# Effect of pressure on the mean nearest-neighbour distance of TiIr3 (Cu3Au type)

This search finds the pressure that brings the mean nearest-neighbour distance of TiIr3 (Cu3Au type) to 2.695 Å, with a tolerance of 0.001 Å. All runs were done with HSE06 in the unnamed code. Keep in mind that the calculations are available at 0, 2, 4, 6 and 8 GPa and at no other settings.

Starting at 0 GPa, we obtain 2.711 Å. At this point the result is too high. It is known that pressure usually brings the atoms closer together. Following that, the next run uses 4 GPa, and the value there is 2.701 Å. A straight line through the last two runs reaches the target at about 6.4 GPa. The nearest available setting is 6 GPa, which gives 2.696 Å. That result is close enough to the target, and the search ends.